**Finding the share of Cs replaced by K that gives CsAu (CsCl type) a chosen volume per atom**

The question here is at which share of Cs replaced by K the volume per atom of CsAu (CsCl type) reaches 34.894 Å³, within 0.400 Å³. We answer it with MS2 calculations in VASP 6.6.1. Only the settings 0, 25, 50, 75 and 100 % can be computed, and the search is restricted to these values.

At 75 %, the first calculation gives 32.593 Å³.

The result lies below the target, but a single run says nothing about the direction. A second run at 50 % gives 34.778 Å³.

The result lies within the tolerance, which completes the search after two runs.